Using PBE in the unnamed code, we will search for the pressure at which the minimum direct gap of SrGeO3 (R32) comes to 2.108 eV, allowing a deviation of 0.030 eV. Before you choose, check which settings are available. The calculations exist only for 0, 5, 10, 15 and 20 GPa.

The first calculation, at 0 GPa, gives 1.573 eV.

At this point the search has one direction open: the first run used an end setting and its value was too low. So 10 GPa is next, and it gives 1.948 eV.

Using a straight line through the two latest results, the estimate is about 14.3 GPa. The closest setting we can use is 15 GPa, and it yields 2.102 eV.

Since this lies within the tolerance, no further runs are needed.